How I found the pressure for a chosen band gap in BP (zinc blende)

Here the goal is a band gap of 1.995 eV for BP (zinc blende), to within 0.004 eV, by adjusting the pressure. I did the calculations with GFN1-xTB in tblite. Runs are only possible at 0, 3, 6 and 12 GPa, so I'll stick to those.

I started at 0 GPa and got 2.084 eV.

With the first run placed at one end of the range of settings and its result too high, all remaining candidates lie on a single side. Among them, 6 GPa comes next, and it gives 2.040 eV.

Fitting a straight line to the last two points puts the target near 12.1 GPa, so I ran the closest available setting, 12 GPa, and got 1.996 eV.

That falls inside the tolerance, and the search took three runs in total.